Here we go through 8 crystals of space group P-4m2, calculating the minimum direct gap of one at a time with SCAN in VASP 6.6.1, until one reaches 0.97 eV within 0.05 eV. From earlier calculations, the candidates have the following volumes per atom.

| candidate | volume per atom (Å³) |
|---|---|
| Si2GeSn | 24.20 |
| GaAlN2 | 10.84 |
| GaBP2 | 15.55 |
| GaAlP2 | 20.35 |
| GaAlSb2 | 29.04 |
| Al2SbAs | 25.96 |
| GaAlAs2 | 22.76 |
| Cd2TeSe | 31.66 |

Earlier work on crystals of space group P-4m2 shows that their minimum direct gaps mostly fall as their volumes per atom grow, so the volume per atom of a candidate is a fair guide to its minimum direct gap.

For GaAlAs2, the first candidate, the minimum direct gap is 1.37 eV. The result is above the target. Next is Al2SbAs, with a larger volume per atom of 25.96 Å³, which gives 0.97 eV. This is the crystal we were after, which ends the search after two runs.